**A target minimum direct gap among sheets that contain germanium**

The task: find one of 12 sheets that contain germanium whose minimum direct gap is 1.407 eV, within 0.040 eV. We calculate candidates one by one with r2SCAN+rVV10 in VASP. For each candidate, earlier calculations provide the mean nearest-neighbour distance. We list these values below.

```
candidate             form  mean nearest-neighbour distance (Å)
Ge2BiSbSe5    single layer                                2.803
GeS               4 layers                                2.419
InGeSbTe4     single layer                                2.944
GeSnS3        single layer                                2.289
ScGe2SbS5     single layer                                2.627
GeBiSbSe4     single layer                                2.786
Ge4TeSe3      single layer                                2.551
Sc2Ge2Se5     single layer                                2.709
GeSb2Se4      single layer                                2.764
Ge2BiSb3Te8   single layer                                2.951
GeBi2Se4      single layer                                2.814
Ge2Sb4Te5Se3  single layer                                2.884
```

We draw on earlier results for sheets that contain germanium. In these, a larger mean nearest-neighbour distance mostly means a smaller minimum direct gap. That steers the choice.

We start with GeSnS3. The result is 2.228 eV. Too high. ScGe2SbS5 has a larger mean nearest-neighbour distance, 2.627 Å. Its result is 0.933 eV. A straight line through the two latest results points to a mean nearest-neighbour distance near 2.503 Å. The remaining candidate closest to this is Ge4TeSe3 (2.551 Å). The calculation yields 1.323 eV. Too low. GeS has a smaller mean nearest-neighbour distance, 2.419 Å. Its result is 1.423 eV. So this crystal is the one we want. The search ends.